# Adjusting the biaxial strain in its plane to set the band gap of In2SeS (single layer)

For In2SeS (single layer), the aim was to find the biaxial strain in its plane at which the band gap came to 1.859 eV, to within 0.030 eV. This was done by calculations with WC, using FLEUR. The atomic positions and cells had been relaxed with PBEsol before the present calculations were made. Calculations could be performed at -1.2, 0, +1.2 and +2.4 %, and at these settings alone.

The first run, at +1.2 %, gave 1.532 eV. The value was too low. Since one run alone did not indicate the direction, a second one followed at +2.4 %, giving 1.331 eV. A straight line through the two most recent runs met the target at roughly -0.8 %. Since -1.2 % was the nearest available setting, it was taken next. It gave 1.876 eV. Since the value was within the tolerance, the search concluded, having required three runs in all.